Screening crystals of space group P-43m that contain germanium for a wanted maximum zone-centre phonon frequency without LO shift

We look among 13 crystals of space group P-43m that contain germanium for a maximum zone-centre phonon frequency without LO shift of 300.5 cm⁻¹ within 20.0 cm⁻¹, calculating one candidate after another with r2SCAN in the unnamed code. From earlier calculations, the candidates have the following mean nearest-neighbour distances.

```
candidate,mean nearest-neighbour distance (Å)
Ti4PdPt3Ge4,2.57
Si7Ge,2.36
Hf3GeO8,1.95
Zr4PdPt3Ge4,2.66
GeSn4C3,2.28
GePb4C3,2.39
Si4GeC3,1.99
Ge3C5,1.78
Ta4GeC3,2.15
Nb4GeC3,2.16
Hf4PdPt3Ge4,2.65
Ta3SiGe4,2.46
Si5Ge3,2.38
```

Among crystals of space group P-43m that contain germanium, a larger mean nearest-neighbour distance has mostly gone with a lower maximum zone-centre phonon frequency without LO shift in earlier results, and the choice follows this. Ta4GeC3 comes first and yields 670.5 cm⁻¹. To come down, the search turns to a larger mean nearest-neighbour distance: Hf4PdPt3Ge4 (mean nearest-neighbour distance 2.65 Å) yields 211.6 cm⁻¹. Linear estimate from the last two results: mean nearest-neighbour distance about 2.55 Å. Closest remaining: Ti4PdPt3Ge4 at 2.57 Å, result 290.8 cm⁻¹. This crystal is therefore the answer, found after three runs.